Dependence of the lattice parameter a of Ti3Mo2C2N3 (R3m) on pressure

The question addressed is at which pressure the lattice parameter a of Ti3Mo2C2N3 (R3m) comes to 2.989 Å, within 0.003 Å. It is answered with PET-OMat-S calculations in UPET. Calculations can be carried out at 0, 4, 8, 12 and 16 GPa and at no other settings.

At 12 GPa, a value of 3.002 Å is obtained in the first run. Because pressure usually shortens the lattice parameters, and the value so far is too high, the search was moved to 16 GPa. A value of 2.990 Å was found. This lies within the tolerance of the target, and the search is stopped here.